## Finding a target ionisation energy among sheets that contain selenium

This page records a search among 10 sheets that contain selenium for an ionisation energy of 5.681 eV, within 0.030 eV. Each candidate is calculated in turn with PBE+D3 in GPAW 26.7.0. The crystal structures had been relaxed with PBE+D3(BJ) before these calculations.

From earlier calculations, the following values of band gap are available for the candidates:

```
candidate            form  band gap (eV)
ZnSe             4 layers           1.75
BiSb3Te5Se       2 layers           0.36
InSe             4 layers           1.24
InCuP2Se6        2 layers           0.81
BiSbTeSe2    single layer           0.96
Sb4Te3Se3    single layer           0.38
Bi2Sb2Te5Se  single layer           0.81
Sb2Se3           2 layers           0.76
Bi2Se3           2 layers           0.48
As2Se3           2 layers           0.76
```

The candidates were chosen with the help of a trend seen in earlier results for sheets that contain selenium: where the band gap is larger, the ionisation energy is mostly higher as well. Bi2Sb2Te5Se is calculated first, and its ionisation energy comes out as 4.954 eV. The value lies below the target, and a candidate with a larger band gap is taken: ZnSe (1.75 eV), which gives 5.677 eV. Since the result lies within the tolerance of the target, the search among the crystals is ended here, after two runs.